Aim: to find the share of As replaced by Sb at which the mean nearest-neighbour distance of MgGeAs2 (I-42d) reaches 2.557 Å, within 0.007 Å. Method: r2SCAN calculations in VASP 6.6.1. Only the settings 0, 25, 50, 75 and 100 % are available for the calculations.

An initial run at 0 % returns 2.482 Å. Since the result at the extreme setting was already too low, the search continues on the one remaining side with 50 %, which gives 2.555 Å. This meets the target of 2.557 Å within the tolerance, and the search stops here.